We seek the share of Ti replaced by Pd at which TiO2 (I4_1/amd) has a gap between filled and empty levels of 1.09 eV, to within 0.05 eV, and we use PBEsol in the unnamed code to find it. We can run the calculation only at 0, 5.56, 10 and 25 %.

We begin at 5.56 % and obtain 1.67 eV. This value is too high, and one run does not tell us which way to go, so we add a second run at 0 %. It gives 2.11 eV.

A straight line through the last two runs reaches the target at about 12.9 %. The nearest available setting is 10 %, and it gives 1.65 eV. The last two runs, joined by a straight line, point to roughly 22.2 %. We choose 25 %, the nearest available setting, and find 1.10 eV. This lies within the tolerance, and the search ends after four runs.